## Finding the pressure that gives Li2CN2 (I4/mmm) the wanted elastic constant C13

The aim is to find the pressure at which Li2CN2 (I4/mmm) has an elastic constant C13 of 76 GPa, to within 2 GPa. Each run uses PBEsol in Quantum ESPRESSO. Runs can be performed at 0, 3, 6 and 9 GPa and at no other settings.

At 0 GPa, the starting point, the result is 44 GPa. A value too low at the extreme setting leaves settings on one side only. Of these, 6 GPa comes next. Its result is 71 GPa. The direction was right and the step too short. At 9 GPa, further on, the value is 83 GPa. No available setting reaches the target of 76 GPa within the tolerance. It lies between the results for the neighbouring settings 6 GPa and 9 GPa. The closer of these is 6 GPa, which gives 71 GPa. By linear interpolation, the target would be reached at about 7.2 GPa.